Screening films with (111) faces by surface energy

We ask which of 11 films with (111) faces has a surface energy of 1.98 J/m², within 0.05 J/m². We compute the surface energy for one candidate at a time with EAM in LAMMPS 22 Jul 2025.

Earlier calculations give the mean nearest-neighbour distance of each candidate, as listed below.

```json
[
  {"candidate": "TaAg3(111)", "crystal structure": "Cu3Au type", "film": "7.2 Å", "mean nearest-neighbour distance (Å)": 2.8142},
  {"candidate": "Co3Au(111)", "crystal structure": "Cu3Au type", "film": "4.2 Å", "mean nearest-neighbour distance (Å)": 2.5156},
  {"candidate": "Au(111)", "crystal structure": "fcc", "film": "16.5 Å", "mean nearest-neighbour distance (Å)": 2.8123},
  {"candidate": "Fe(111)", "crystal structure": "bcc", "film": "4.0 Å", "mean nearest-neighbour distance (Å)": 2.4402},
  {"candidate": "Co(111)", "crystal structure": "fcc", "film": "14.2 Å", "mean nearest-neighbour distance (Å)": 2.5007},
  {"candidate": "AuPt3(111)", "crystal structure": "Cu3Au type", "film": "4.6 Å", "mean nearest-neighbour distance (Å)": 2.6478},
  {"candidate": "TaCo3(111)", "crystal structure": "Cu3Au type", "film": "8.4 Å", "mean nearest-neighbour distance (Å)": 2.5387},
  {"candidate": "AgAu3(111)", "crystal structure": "Cu3Au type", "film": "4.7 Å", "mean nearest-neighbour distance (Å)": 2.7345},
  {"candidate": "Pd(111)", "crystal structure": "fcc", "film": "15.9 Å", "mean nearest-neighbour distance (Å)": 2.7165},
  {"candidate": "Ru(111)", "crystal structure": "fcc", "film": "15.4 Å", "mean nearest-neighbour distance (Å)": 2.7119},
  {"candidate": "Au3Pt(111)", "crystal structure": "Cu3Au type", "film": "9.3 Å", "mean nearest-neighbour distance (Å)": 2.7510}
]
```

Previous results on films with (111) faces indicate that the surface energy is mostly lower where the mean nearest-neighbour distance is larger. The search relies on this trend.

Our first candidate, Co3Au(111), yields 1.60 J/m². The result is too low. We therefore pick a crystal with a smaller mean nearest-neighbour distance: Fe(111), at 2.4402 Å. It gives 2.01 J/m². This lies within the tolerance, so this crystal is the one looked for.